Among 10 crystals of space group Cm, we looked for one with a minimum direct gap of 1.02 eV, allowing 0.09 eV, and evaluated the candidates one by one with PBE in GPAW. Each structure was first relaxed with PBEsol, and these calculations started from the result.

Below, each candidate is shown with its known mean atomic mass.

| candidate | mean atomic mass (u) |
|---|---|
| MgZnHg3Te5 | 132.9 |
| Si12Ge3Sn | 42.1 |
| Si7Ge5 | 46.6 |
| YSc2In3N6 | 50.6 |
| Mg2ZnHgS4 | 55.4 |
| ZrTi3O8 | 30.2 |
| ScGa2InO6 | 39.5 |
| Mg2ZnHgSe4 | 78.8 |
| Ge3PbTe4 | 116.9 |
| KLaC2O6 | 29.8 |

For crystals of space group Cm, earlier results show a smaller minimum direct gap mostly where the mean atomic mass is higher, so this trend guides the search.

We started with Mg2ZnHgS4, which gives 1.59 eV. The value is above the target, and the next candidate therefore has a higher mean atomic mass. For Mg2ZnHgSe4, with 78.8 u, the result is 0.99 eV. This lies within the tolerance around the target of 1.02 eV, so this crystal is the one sought, found after two runs.